In this section, the biaxial strain in the (0001) plane was sought at which the in-plane stress of CaCN2 (R-3m) reached 1.12 GPa to within 0.10 GPa. The runs were made with PBEsol in VASP. Only the settings -1, -0.5, +0.5 and +1 % were open to calculation.

The search began at -1 %, where the value came out at -1.13 GPa. So far the result had been too low. It is known that more stretching needs more tensile stress. The search therefore moved to -0.5 %, and this gave -0.55 GPa. By a linear estimate through the last two points, the target lay at about +0.94 %. At +1 %, the nearest setting that could be used, the result was 1.10 GPa. It fell within the tolerance, so the search stopped at this point.